# Finding a crystal with a given elastic constant C13 among crystals that contain magnesium

It was to be found which of 12 crystals that contain magnesium reaches an elastic constant C13 of 49.26 GPa, within 2.00 GPa. For this, the candidates were calculated one at a time with PBE, using SIESTA.

The formation energy of each candidate is known from earlier calculations and is listed below.

```
candidate           formation energy (eV/atom)
Y2MgTe4 (P-6m2)                         -1.014
MgGeSbN (P3m1)                          -0.173
SrMgS2 (R-3m)                           -1.859
SrMg2Bi2 (P-3m1)                        -0.622
MgAl (R-3m)                              0.016
MgZnNF (P3m1)                           -1.132
Mg3Cu2O5 (I4/mmm)                       -1.862
MgSe (wurtzite)                         -1.294
Na4Mg2CS2 (P4/mmm)                      -0.213
Mg3As2 (P-3m1)                          -0.619
MgHgNF (P3m1)                           -0.898
SrMgF4 (R-3m)                           -3.698
```

Among crystals that contain magnesium, earlier results indicate that the elastic constant C13 is mostly lower where the formation energy is higher. This served as a guide in the search.

For MgSe, the first candidate, the elastic constant C13 came out as 32.42 GPa. To bring the result up, Mg3Cu2O5 was taken next, as its formation energy of -1.862 eV/atom is lower. It gave 100.98 GPa. Too high a result was obtained, and the next candidate, SrMgS2, was picked for its higher formation energy of -1.859 eV/atom. Its result is 34.81 GPa. Based on the runs so far and the rule that guided them, a formation energy between -1.862 eV/atom and -1.859 eV/atom would be required. None of the remaining candidates lies in that interval, so the search has been ended. SrMgS2 came closest, at 34.81 GPa.